B2AsN (P-4m2): finding the biaxial strain in the (001) plane that gives a target minimum optical phonon frequency

To find the biaxial strain in the (001) plane at which B2AsN (P-4m2) has a minimum optical phonon frequency of 324.4 cm⁻¹, within 0.7 cm⁻¹, a series of r2SCAN calculations was run in the unnamed code. Runs can be performed at 0, +0.5, +1 and +1.5 %, and at no settings in between.

The search begins at +1 %, with a result of 320.2 cm⁻¹. To learn which way the value moves, a second run is made at +1.5 %, since the result so far is too low. This run gives 313.2 cm⁻¹.

A linear estimate from the last two results places the target near +0.70 %, so the next run is at +0.5 %, the closest available setting. It yields 324.1 cm⁻¹. This is within the tolerance of the target, so the search ends here.

Each run mentioned above appears in the table that follows, in the order in which it was performed.

| strain (%) | min. optical phonon at Γ (cm⁻¹) |
|---|---|
| 1 | 320.2 |
| 1.5 | 313.2 |
| 0.5 | 324.1 |